To find a crystal among 12 crystals that contain germanium with a mean nearest-neighbour distance of 2.467 Å (within 0.040 Å), I calculated candidates one at a time using PBE in VASP. For all candidates, the mean atomic mass is known beforehand:

```
candidate    structure  mean atomic mass (u)
Ti8Si5Ge3           Pm                  46.3
SiGeCO6             P2                  23.2
GeSnO4           P-6m2                  42.6
CsGeI2Cl          Pmmm                  99.0
SiGeAs8C4        P-43m                  53.4
W3GePb5           Fmm2                 184.5
Pt2SiGe         Pmn2_1                 122.7
VW4Si9Ge          I4mm                  74.1
Zn2FeRu3Ge2       I4mm                  79.4
Si2Ge7Sn           R3m                  68.3
ZnGeN2          P2_1/c                  41.5
HfZnCdGeO6          R3                  52.5
```

For crystals that contain germanium, earlier results suggest that a higher mean atomic mass usually comes with a larger mean nearest-neighbour distance, so the choice follows that trend.

The first candidate is W3GePb5, and its mean nearest-neighbour distance comes out as 2.824 Å. To bring the value down, Pt2SiGe is next, as its mean atomic mass is lower (122.7 u). The result is 2.480 Å. With that, the search is over, since this crystal meets the target within tolerance.